This part of the report searches 15 crystals of space group Pmm2 for one with a Debye temperature of 408.80 K, within 10.00 K, and the Debye temperature of each candidate is calculated in turn with PET-OMat-S in UPET 0.3.1. The table below gives the mean nearest-neighbour distance for each candidate, taken from earlier calculations.

| candidate | mean nearest-neighbour distance (Å) |
|---|---|
| Ti2NbAl3Co2 | 2.5925 |
| Ga2In2As3P | 2.5213 |
| Al4In4Sb5As3 | 2.6586 |
| FeCuAuPt | 2.6692 |
| MgHgTeSe | 2.7014 |
| NbPtIrMo5 | 2.5683 |
| La2Pt2SiGe | 2.7093 |
| Ni2SiGe | 2.3592 |
| TaNb3N4 | 2.2352 |
| NiCuSnBi | 2.5896 |
| Al5GaAs5P | 2.4503 |
| Nb3AlCuMo3 | 2.5925 |
| Ni6Si5Ge | 2.3483 |
| Rb2Li2SeS | 2.8369 |
| GaAuAsP | 2.4058 |

Previous results for crystals of space group Pmm2 reveal a tendency for a larger mean nearest-neighbour distance to accompany a lower Debye temperature, and the candidates were chosen with this in mind.

1. The search begins with TaNb3N4, for which the calculation gives 700.59 K.
2. As this is too high, a crystal with a larger mean nearest-neighbour distance was needed, so NiCuSnBi (mean nearest-neighbour distance of 2.5896 Å) came next and gave 232.51 K.
3. The last two results give a straight line that reaches the target at a mean nearest-neighbour distance of roughly 2.4561 Å, and Al5GaAs5P, whose mean nearest-neighbour distance of 2.4503 Å is nearest among those left, gives 387.36 K.
4. Drawing a straight line through the last two results, the target would be reached at a mean nearest-neighbour distance of about 2.4310 Å, so the nearest remaining candidate, GaAuAsP (2.4058 Å), was calculated next and gives 179.76 K.
5. Against the rule of thumb, GaAuAsP moved the result further from the target, which shows that the mean nearest-neighbour distance alone does not decide the outcome, and the search goes on. Since the result is too low, I chose a crystal with a smaller mean nearest-neighbour distance next, namely Ni6Si5Ge (2.3483 Å), and it gives 413.04 K.

As this falls within the allowed deviation from 408.80 K, this crystal is the one that was sought, and the search stopped here.